Biaxial strain in the (0001) plane as a control on the maximum atomic spin moment of Mn3Ga2InNi6 (P-3m1)

We ask at which biaxial strain in the (0001) plane the maximum atomic spin moment of Mn3Ga2InNi6 (P-3m1) reaches 3.52 μB, within 0.01 μB, and answer this with calculations using PBE in VASP. Only the settings -2.4, -1.2, 0, +1.2 and +2.4 % enter the calculations, so the answer must come from among them.

A first run at 0 % returns 3.45 μB. The first value is too low, but the way up is not yet clear. A run at -2.4 % gives 3.38 μB. From the last two runs, a linear estimate gives about +2.4 %. The nearest setting we can use is +2.4 %, which yields 3.52 μB. This meets the target of 3.52 μB within the tolerance, so no further runs are needed.